## Pressure required for a target lattice parameter a in YScAl2O6 (R32)

For YScAl2O6 (R32), the pressure that gives a lattice parameter a of 5.1519 Å within 0.0020 Å is determined with PET-MAD-S 1.6, using UPET. Runs are possible only at the following settings: 0, 1.5, 3, 4.5 and 6 GPa.

A value of 5.1821 Å results from the initial run at 1.5 GPa. Because pressure usually shortens the lattice parameters, and the value so far is too high, the search was moved to 4.5 GPa. A value of 5.1612 Å was found. A straight line through the last two runs reaches the target at about 5.8 GPa. The nearest available setting, 6 GPa, gives 5.1512 Å. The tolerance is met, and the search is concluded after three runs.